The question is which biaxial strain in the (001) plane gives HfTiO4 (F-43m) a volume per atom of 26.393 Å³, within 0.007 Å³. Runs at several settings with LDA in SIESTA 5.4.2 answer it. For reference, the available settings are -0.5, 0, +0.5 and +1 %, and no others.

A first run is made at 0 %. The result is 26.300 Å³. The value so far is too low. Since stretching a crystal usually gives it more volume, the next run moves to +0.5 %, which gives 26.351 Å³. A straight line through the last two runs reaches the target at about +0.91 %. The nearest available setting is +1 %, which gives 26.396 Å³. This lies within the tolerance, so the search ends after three runs.